### Locating a crystal with a chosen refractive index among crystals of two elements

The question is which of 10 crystals of two elements has a refractive index of 2.129, within 0.020. We calculate the refractive index for one candidate at a time, with HLE16 in VASP. The crystal structures had been relaxed with r2SCAN before these calculations. The following table gives, for each candidate, the minimum direct gap as found in earlier calculations.

| candidate | structure | minimum direct gap (eV) |
|---|---|---|
| Ga2O3 | R-3c | 3.81 |
| BeSe | zinc blende | 5.04 |
| BeO | zinc blende | 8.76 |
| BeS | zinc blende | 6.56 |
| GaP | zinc blende | 2.33 |
| MgTe | wurtzite | 3.41 |
| BeTe | zinc blende | 4.05 |
| ZnSe | zinc blende | 2.62 |
| ZnTe | zinc blende | 2.12 |
| In2O3 | R-3c | 2.36 |

To guide the choice, we rely on a trend seen in earlier results for crystals of two elements: where the minimum direct gap is larger, the refractive index is mostly lower.

Run 1: BeTe, which gives 2.504.

Too high. The next candidate should have a larger minimum direct gap, so we take BeS, whose minimum direct gap is 6.56 eV. Result: 2.120.

That meets the target of 2.129, so the search stops with this crystal.